# Search for a prescribed formation energy among crystals that contain hafnium

The target is a formation energy of -0.75 eV/atom within 0.10 eV/atom. Candidates are 11 crystals that contain hafnium, calculated successively with r2SCAN in VASP.

Previously calculated volumes per atom of the candidates are given below.

```
candidate     structure  volume per atom (Å³)
Hf2W3Si10          C2/m                  14.4
HfTlIrRu          F-43m                  17.0
HfTaN            P4/nmm                  14.4
Hf3V3C4            P3m1                  12.8
HfO2           P4_2/mnm                  12.4
Zr2Hf2TaNbN6       Amm2                  11.5
Hf5SiN8           F-43m                  12.3
Zr2HfW3N6            P3                  11.7
Hf7VSi8            Pmmm                  16.9
HfTi7Si8             Pm                  15.1
Y4HfTi3O14         R-3m                  12.0
```

Earlier results show that crystals that contain hafnium with a larger volume per atom mostly have a higher formation energy. The selection follows this trend. The first candidate, HfO2, gives -3.89 eV/atom. Since the value lies below the target, we turn to Hf7VSi8, whose volume per atom is larger at 16.9 Å³. It gives -0.40 eV/atom. Too high. A smaller volume per atom is needed, so HfTi7Si8 (volume per atom 15.1 Å³) is calculated, giving -0.80 eV/atom. This is the crystal sought, found after three runs.